The in-plane stress of LaAu (Cmcm) as a function of biaxial strain in the (001) plane

Using PET-OMat-S in UPET, I searched for the biaxial strain in the (001) plane that brings the in-plane stress of LaAu (Cmcm) to 0.738 GPa, within 0.080 GPa. Runs can be done at -1, -0.5, +0.5 and +1 % and at no other setting.

My first run was at -1 %. It gave -0.899 GPa. The value so far is too low. Since more stretching needs more tensile stress, I moved to -0.5 %, which gave -0.444 GPa. A linear estimate from the last two runs points to about +0.80 %. I used +1 %, the closest available setting, and it gave 0.753 GPa. Since this lies within the tolerance, no further runs were needed. The search took three runs in total.